Which of 10 crystals of space group C2 has a formation energy of -1.4720 eV/atom, within 0.0900 eV/atom? Runs with r2SCAN in VASP test one candidate at a time.

Table: mean nearest-neighbour distance for each candidate, from earlier calculations.

| candidate | mean nearest-neighbour distance (Å) |
|---|---|
| Zr2HfTiSi4Ge4 | 2.647 |
| Mg3ZnC4N8 | 1.424 |
| Nb3AsP2 | 2.543 |
| ZnGa4CdSe8 | 2.438 |
| Zr2HfTiS2O6 | 2.025 |
| Li2TaNbO6 | 1.981 |
| Cd2TeSe | 2.711 |
| ZnAl4CdSe8 | 2.419 |
| ZnIn4CdSe8 | 2.563 |
| TiC3O8 | 1.414 |

Earlier data on crystals of space group C2: mean nearest-neighbour distance and formation energy mostly rise together. So a larger mean nearest-neighbour distance points to a higher formation energy. This guides the selection.

Run 1 is for Mg3ZnC4N8. It gives -0.5968 eV/atom.

Above the target. Next candidate: TiC3O8, with a smaller mean nearest-neighbour distance of 1.414 Å. Result: -1.4950 eV/atom.

This is the crystal we were looking for. No further candidate is needed.